# Setting the Fermi velocity of HgPbTe2 (R-3m) through the pressure

For HgPbTe2 (R-3m), the pressure is sought at which the Fermi velocity comes to 6.653 ×10⁵ m/s within 0.050 ×10⁵ m/s. The runs use r2SCAN in VASP. Calculations are available only at the following settings: 0, 1, 2 and 4 GPa.

The search begins at 4 GPa, with a result of 7.100 ×10⁵ m/s. Because the first setting lay at the limit of the range and the value came out too high, only one side is left to search. The run at 1 GPa gives 6.409 ×10⁵ m/s. A straight line through the two latest runs gives about 2.1 GPa. Rounded to the nearest setting, 2 GPa, the run yields 6.652 ×10⁵ m/s. With this value inside the tolerance, the search is complete after three runs.